**Matching a desired band gap within crystals of space group Cm**

From a pool of 12 crystals of space group Cm, one candidate at a time is calculated with LDA in GPAW, with the goal of finding a band gap of 1.62 eV to within 0.10 eV.

The candidates are listed below together with their formation energy, as obtained in earlier calculations.

```
candidate    formation energy (eV/atom)
ZnCd3S4                         −0.7325
Ga5SbTe5Se4                     −0.2698
Bi5SbTe5Se4                     −0.2460
Cd6Te3SeS2                      −0.4772
In2SiGeO7                       −2.2314
K4I2BrCl                        −1.9066
TaReWAsP2                       −0.4051
Ga4TeSe2S                       −0.5079
Be6TeSe5                        −0.7308
Si4Ge2C                          0.1992
GaInSb2                         −0.1059
GaAlSb2                         −0.1362
```

In the case of crystals of space group Cm, earlier work shows that a higher formation energy is largely associated with a smaller band gap, and the search is steered accordingly.

We begin with GaAlSb2, for which the band gap is 0.31 eV.

With the value too low, a lower formation energy is sought, and ZnCd3S4 (−0.7325 eV/atom) is selected. It returns 1.05 eV.

Since the result lies below the target, the next candidate should have a lower formation energy. The choice is K4I2BrCl (−1.9066 eV/atom), giving 3.79 eV.

On the basis of the results obtained and the rule guiding the search, the sought crystal is expected to have a formation energy between −1.9066 eV/atom and −0.7325 eV/atom. None of the remaining untested candidates falls within this interval, and the search therefore ends without a match after three runs. The closest result was obtained for ZnCd3S4, at 1.05 eV.